We sought the biaxial strain in the (100) plane at which TaWAs2 (Pmm2) had a mean nearest-neighbour distance of 2.558 Å, within 0.003 Å, and answered the question with PBEsol in the unnamed code. Only the settings -3.6, -2.4, -1.2 and 0 % were open to calculation.

Starting at 0 %, the calculation gave 2.565 Å. Because stretching a crystal usually moves its atoms apart, and the value up to this point was too high, -1.2 % was taken as the next setting. It yielded 2.549 Å. Although the target of 2.558 Å lay between the results of the adjacent settings -1.2 % and 0 %, neither result fell within the tolerance. 0 % came closest, giving 2.565 Å. Interpolating linearly between the two results, the target would have been reached at about -0.5 %.